## Finding a crystal among crystals of space group Pm that contain selenium that has the wanted shear modulus

This entry follows a search through 12 crystals of space group Pm that contain selenium for a shear modulus of 19 GPa, within 1 GPa. Each candidate is calculated in turn with MACE-MPA-0+D3(BJ), using MACE 0.3.16. Here is the formation energy for each candidate, taken from earlier calculations.

| candidate | formation energy (eV/atom) |
|---|---|
| Bi4Te3Se2S | −0.323 |
| Al5Ga2InTe3Se5 | −0.489 |
| ZrSnSe2S2 | −0.947 |
| Hf2Se3S | −1.463 |
| Sb2Te2Se | −0.195 |
| W2Mo2SeS7 | −0.928 |
| MgZn2CdSe4 | −0.786 |
| W3MoTe3SeS4 | −0.573 |
| Zn3BeCd4Se8 | −0.603 |
| Zn2CdHgSe3S | −0.521 |
| Bi4Sb4TeSe5S6 | −0.377 |
| Bi5Sb3Se12 | −0.379 |

Since earlier results for crystals of space group Pm that contain selenium show a higher formation energy mostly going with a lower shear modulus, the search follows that pattern when choosing candidates.

The first candidate is Bi4Sb4TeSe5S6, with a shear modulus of 16 GPa. The result is below the target, so the next candidate should have a lower formation energy. Zn2CdHgSe3S, with −0.521 eV/atom, comes out at 17 GPa. The last two results, joined by a straight line, point to a formation energy near −0.809 eV/atom. Of the remaining crystals, MgZn2CdSe4 fits best (−0.786 eV/atom). Its result is 18 GPa. This is the crystal the search was after, found after three runs.